Target: a lattice parameter a of 6.3170 Å for IrSn2 (fluorite), give or take 0.0030 Å. The setting to find is the share of Sn replaced by Ge. Calculations are done with r2SCAN in the unnamed code. The available settings are 0, 3.12, 6.25 and 12.5 %. There are no runs at any other setting.

At 6.25 %, the result is 6.3384 Å. That is too high, and one run does not tell us which way to go. So a second run at 3.12 %: it gives 6.3542 Å.

Draw a straight line through the last two points: it hits the target near 10.5 %. We take 12.5 %, the closest setting, and get 6.3178 Å. So 12.5 % is the answer, with 6.3178 Å. We needed three runs.

Here are all the runs from above, in the order they were done.

```
share replaced (%)   a (Å)
6.25                6.3384
3.12                6.3542
12.5                6.3178
```